Question: at which biaxial strain in the (0001) plane does the maximum zone-centre phonon frequency without LO shift of Sr2NCl (R-3m) reach 376 cm⁻¹, within 2 cm⁻¹? Calculations with PBEsol in SIESTA 5.4.2 are used to answer it. Only the settings -2, -1, 0, +1 and +2 % are accessible to the calculations.

Run 1 is made at 0 %. Result: 397 cm⁻¹.

Above target. To find the direction, the next run is made at -1 %, which gives 410 cm⁻¹.

A straight line through the last two runs reaches the target at about +1.6 %. The nearest available setting is +2 %, which gives 375 cm⁻¹.

The value is within the tolerance. The search ends.